The task was to find a crystal with a minimum direct gap of 6.354 eV, within 0.200 eV, among 10 crystals of two elements. Calculations used r2SCAN in GPAW 26.7.0, one crystal after another. The geometries came from an earlier relaxation with PBEsol. The mean atomic mass did not need calculating. It was known for all candidates, as follows.

```
candidate,mean atomic mass (u)
SiGe (P-6m2),50
GeO2 (Pbcn),35
ZrO2 (fluorite),41
CdS (wurtzite),72
Na3Sb (P6_3/mmc),48
GaSb (wurtzite),96
OsSe2 (Pnnm),116
SiO2 (C2/c),20
ZrO2 (I4_1/amd),41
CsI (CsCl type),130
```

Earlier results for crystals of two elements showed a pattern. Those with a higher mean atomic mass mostly had a smaller minimum direct gap. This guided the choice.

1. We started with GaSb. It gave 0.465 eV.
2. Below the target. A crystal with a lower mean atomic mass was needed. We took SiO2 (20 u), which gave 6.382 eV.

SiO2 gave 6.382 eV. That met the target of 6.354 eV, after two runs.